This workflow searches 13 films that contain silicon for an ionisation energy of 5.170 eV, accepting results within 0.100 eV. Each candidate is calculated in turn with PW91 in SIESTA. The geometries used here were obtained from an earlier relaxation with PBE. Each candidate's band gap has already been calculated. The values are summarised in the table below.

```
candidate        crystal structure             film  band gap (eV)
ZnSiN2(11-20)                  R3m            9.3 Å          1.218
Si5Ge(11-20)                  P3m1  3.9 Å, H-capped          2.169
SiGe2(100)                  Pmn2_1  6.0 Å, H-capped          1.596
Si2GeC(11-20)                  R3m            3.6 Å          0.842
Mg2SiSnN4(100)                 I-4            4.7 Å          0.728
Si3Ge4Sn2C(010)                 Cm            3.9 Å          0.678
Ba6SiGeI4(010)                Fdd2           10.7 Å          0.725
Si2PbC3(100)                  Imm2            9.8 Å          0.146
Si4GeSn(010)                  Imm2  4.0 Å, H-capped          1.581
BaLi2Si(100)                  Pmmn            4.7 Å          0.440
SiGe(110)              zinc blende  4.0 Å, H-capped          2.265
Lu2Si2O7(110)                 C2/m           15.9 Å          4.192
SiC3(11-20)                    R3m            4.3 Å          0.483
```

In earlier results for films that contain silicon, crystals whose band gap is larger mostly have an ionisation energy that is higher as well. This trend steers the search.

1. First, Si2PbC3(100) is calculated, giving 4.920 eV.
2. The result lies below the target. We therefore move to a larger band gap and try BaLi2Si(100) (0.440 eV), which gives 1.723 eV.
3. The result for BaLi2Si(100) moved away from the target, contrary to the rule of thumb, so the band gap does not determine the outcome on its own. The search continues. Since the value is too low, Lu2Si2O7(110) is tried next because of its larger band gap of 4.192 eV. Its result is 6.542 eV.
4. The result lies above the target. We therefore move to a smaller band gap and try Si5Ge(11-20) (2.169 eV), which gives 5.151 eV.

This crystal meets the target of 5.170 eV, which concludes the search after four runs.